Among 11 films that contain silver, the one with an ionisation energy of 5.558 eV, within 0.060 eV, is sought. Candidates are calculated one after another with LDA, using CP2K. Structural relaxation preceded these calculations and was performed with PBEsol.

Earlier calculations give the following values of band gap for the candidates.

```
candidate       crystal structure    film  band gap (eV)
AgHF2(11-20)                 R-3m   7.4 Å           1.55
AlAgO2(11-20)                R-3m   5.8 Å           1.47
Ag5Br2Cl3(100)               Immm   7.8 Å           0.79
CaAgSb(010)                  Pnma   6.8 Å           0.33
Ag2O(111)                   Pn-3m   8.1 Å           0.52
Ag2S(100)                    Cmcm   9.3 Å           1.29
ZrInAgTe3(010)             P2_1/m   8.2 Å           0.69
Ag3SnP7(010)               P2_1/m  16.5 Å           0.24
NaSc2AgO4(010)               C2/m   8.0 Å           2.59
InAgS2(11-20)                P3m1   6.1 Å           0.75
Ag2Te(010)                 P2_1/c   4.4 Å           0.25
```

For films that contain silver, a larger band gap has in earlier results usually been accompanied by a higher ionisation energy. The next candidate was selected accordingly.

Starting with ZrInAgTe3(010), the calculated value is 5.198 eV. Since the result is too low, Ag2S(100) is chosen next for its larger band gap of 1.29 eV. Its calculated value is 5.848 eV. From the last two results, a linear estimate gives a band gap of roughly 1.02 eV. The nearest remaining candidate, Ag5Br2Cl3(100), has 0.79 eV and gives 5.894 eV. The calculation for Ag5Br2Cl3(100) moved the result away from the target, in contradiction to the rule of thumb. The band gap alone does not decide the outcome, and further candidates are calculated. Since the result is too high, InAgS2(11-20) is chosen next for its smaller band gap of 0.75 eV. Its calculated value is 5.614 eV. As the result lies within the tolerance, the search ended with this crystal.